At which biaxial strain in the (001) plane does the strain normal to the plane of HfSiSn2O8 (Pmmm) reach -0.3 %, within 0.1 %? We answer this with a series of PBEsol calculations in VASP 6.6.1. Only the settings -2, -1, +1 and +2 % were available for the calculations, and any answer must be drawn from them.

A first calculation at -1 % gives 0.3 %. The value so far was too high. Because a crystal that is stretched in a plane usually gets thinner across it, the next run used +1 %, which gave -0.3 %. The result falls within the tolerance, which ends the search after two runs.